Among 12 crystals of three elements, the workflow seeks one with a heat capacity at 300 K within 0.3 J/(K·mol of atoms) of 25.0 J/(K·mol of atoms), calculating the heat capacity at 300 K with PBEsol in VASP for one candidate at a time.

Known mean atomic mass for all candidates:

\begin{tabular}{lrr}
\hline
candidate & structure & mean atomic mass (u) \\
\hline
CuBTe2 & I-42d & 82.4 \\
Sc2CuRu & P4/mmm & 63.6 \\
NaNO3 & R-3c & 17.0 \\
ScHf3B8 & P6/mmm & 55.6 \\
La4SbAs3 & Pm-3m & 112.8 \\
ScAl3Ir4 & Im-3m & 111.8 \\
Ba3SrTe4 & Pm-3m & 126.3 \\
TlBiTe2 & R-3m & 167.1 \\
InBP2 & P3m1 & 46.9 \\
Sc4Bi3Sb & Pm-3m & 116.1 \\
KLiTe & P6\_3/mmc & 57.9 \\
HfAl3B8 & P6/mmm & 28.8 \\
\hline
\end{tabular}

For crystals of three elements, the heat capacity at 300 K is mostly higher where the mean atomic mass is higher, according to earlier results. The next candidate is chosen on this basis.

First, Sc4Bi3Sb is calculated. Its heat capacity at 300 K is 24.3 J/(K·mol of atoms). Since the value is too low, the next candidate is Ba3SrTe4, whose mean atomic mass is higher (126.3 u). Result: 25.1 J/(K·mol of atoms). This crystal is the match, found after two runs.